In this search, the setting that changes is the share of Se replaced by S, and the goal is a volume per atom of 24.0 Å³ for AlAgSe2 (I-42d), within 0.2 Å³. All runs use r2SCAN in the unnamed code. Only the following settings can be computed: 0, 25, 50, 75 and 100 %.

The search opens at 50 %, with a result of 22.8 Å³. That is too low, and a single run does not show which way to move, so a second run is made at 25 %. It gives 23.7 Å³. The direction was right and the step too small. At 0 %, further along, the result is 24.6 Å³. The target of 24.0 Å³ falls in the gap between two neighbouring settings, 0 % and 25 %. Both results stay outside the tolerance, so no setting qualifies. The best available is 25 %, giving 23.7 Å³, while a straight-line estimate between the two points to about 17 %.

Taken together, the runs described above look like this, listed in the order they were performed.

```
share replaced (%),volume per atom (Å³)
50,22.8
25,23.7
0,24.6
```